At which strain along [100] under uniaxial stress does the volume per atom of ZrCu (Cm) come to 17.82 Å³, to within 0.01 Å³? This is answered here by MACE-MPA-0 calculations using MACE. Runs are limited to the following settings: 0, +0.8, +1.6 and +2.4 %.

A first calculation is made at 0 %, with the result 17.79 Å³. So far the value is too low. It is known that stretching a crystal usually gives it more volume, and the search is therefore moved to +1.6 %, where 17.86 Å³ results.

A linear estimate from the last two results places the target near +0.69 %. The closest setting available is +0.8 %, which yields 17.82 Å³. The result agrees with the target, 17.82 Å³, to within the tolerance. The search is therefore stopped.

The runs described above are listed below in the order in which they were carried out.

| strain (%) | volume per atom (Å³) |
|---|---|
| 0 | 17.79 |
| 1.6 | 17.86 |
| 0.8 | 17.82 |